# Finding the pressure that gives PbS (CsCl type) a target density

This section searches for the pressure at which PbS (CsCl type) has a density of 8.625 g/cm³, within 0.040 g/cm³. The runs use r2SCAN in the unnamed code. No values are stored for settings other than 0, 1.5, 3 and 6 GPa.

Starting at 6 GPa gives a value of 8.974 g/cm³.

It is known that pressure raises the density. With the current value too high, the next setting is 1.5 GPa, and it gives 8.461 g/cm³.

By a linear estimate from the last two runs, the target lies at about 2.9 GPa. Running at 3 GPa, the nearest available setting, gives 8.642 g/cm³.

With the target of 8.625 g/cm³ met within the tolerance, the search ends.